## Finding the strain along [001] under uniaxial stress that gives Zn7HgTe7Se (Pm) the wanted volume per atom

To find out at which strain along [001] under uniaxial stress the volume per atom of Zn7HgTe7Se (Pm) equals 29.48 Å³ within 0.03 Å³, a series of PET-OMat-S runs was made in UPET 0.3.1. We only have calculations at -2, -1, 0, +1 and +2 %, so those are the settings to choose from.

Starting at −2 %, we get 29.33 Å³. The value so far is too low. Since stretching a crystal usually gives it more volume, the next setting to try is 0 %, which gives 29.67 Å³. A straight line through the last two runs reaches the target at about −1.1 %. The nearest available setting is −1 %, which gives 29.49 Å³. This is close enough to the target of 29.48 Å³, and the search ends after three runs.